I want to know at which strain along [100] under uniaxial stress the transverse strain of Ti2Ni2Si3Ge (Pm) reaches 0.872 %, within 0.080 %. I answer this with PBE calculations in VASP. The available runs cover -2, -1, +1 and +2 % and nothing in between.

I start at +2 % and get -0.722 %. At this point the value was too low, and it is known that a crystal that is stretched in one direction usually shrinks across it. Following that, I tried +1 %, which gave -0.377 %.

The linear estimate from the last two points is -2.6 %. I take -2 % as the nearest available setting. It gives 0.853 %. That is close enough, so no further runs were needed.

Below is the full set of runs mentioned above, from first to last.

| strain (%) | transverse strain (%) |
|---|---|
| 2 | -0.722 |
| 1 | -0.377 |
| -2 | 0.853 |